Among 13 films that contain strontium, the one with a minimum direct gap of 1.209 eV is to be found, to within 0.100 eV. The candidates are calculated one at a time in VASP with PBEsol.

The mean nearest-neighbour distance of each candidate is known from earlier calculations and is listed in the following table.

```
candidate        crystal structure                     film  mean nearest-neighbour distance (Å)
SrMgS2(001)                      –  10 Å, Sr at the surface                                2.606
KSr2AsI2(11-20)              P-6m2                    9.0 Å                                3.155
SrF2(111)                 fluorite                   13.3 Å                                2.483
SrCa4S5(11-20)                R-3m                    4.0 Å                                2.651
BaSrTe2(110)                     –   9 Å, Ba at the surface                                3.289
SrSnS3(010)                   Pnma                    5.8 Å                                2.523
Sr2SO(11-20)                  R-3m                    5.9 Å                                2.561
Sr2ZrTiO6(100)                I4/m                    5.6 Å                                2.007
SrBi2O6(11-20)               P-31m                    5.6 Å                                2.085
SrSnS2(110)                      –   8 Å, Sn at the surface                                2.766
Sr4Se3S(10-10)                R-3m                    6.3 Å                                2.890
Sr2HfSnO6(100)                I4/m                    5.7 Å                                2.078
BaSrO4(100)                 Pmn2_1                    7.6 Å                                1.848
```

From earlier results it is known that, for films that contain strontium, the minimum direct gap is mostly smaller when the mean nearest-neighbour distance is larger. This rule, which is limited to films that contain strontium, is followed here.

The calculation is first made for SrSnS3(010), giving 1.614 eV.

The result lies above the target. For this reason SrCa4S5(11-20) is taken next, as its mean nearest-neighbour distance is larger (2.651 Å). A value of 2.877 eV is obtained.

The result for SrCa4S5(11-20) has moved away from the target, against the rule of thumb. So mean nearest-neighbour distance is not all that counts, and the search is continued. A larger mean nearest-neighbour distance should bring the value down, so KSr2AsI2(11-20) is chosen, with 3.155 Å. Its result is 0.793 eV.

A linear estimate from the last two results gives a mean nearest-neighbour distance of about 3.054 Å for the target. Among those left, Sr4Se3S(10-10) is nearest with 2.890 Å. It gives 1.235 eV.

This result lies within the tolerance, and the search among the crystals is stopped here after four runs.